Finding the biaxial strain in the (001) plane that gives Ti3N2O3 (Cmc2_1) a chosen density

Runs with PBE in Quantum ESPRESSO are used to find the biaxial strain in the (001) plane that brings the density of Ti3N2O3 (Cmc2_1) to 3.837 g/cm³, within 0.008 g/cm³. The choice is limited to 0, +0.8, +1.6 and +2.4 %, since runs are possible only there.

Starting at 0 %, the value is 3.896 g/cm³. The value so far is too high. Since stretching a crystal usually lowers its density, the next setting is +1.6 %, which gives 3.819 g/cm³. Since the results at 0 % and +1.6 % bracket the target, +0.8 % is tried next and gives 3.858 g/cm³. Between +0.8 % and +1.6 % no further setting exists, although the target of 3.837 g/cm³ falls between their results. Neither is close enough. +1.6 % comes closest, at 3.819 g/cm³, and a straight line through both results reaches the target at roughly +1.23 %.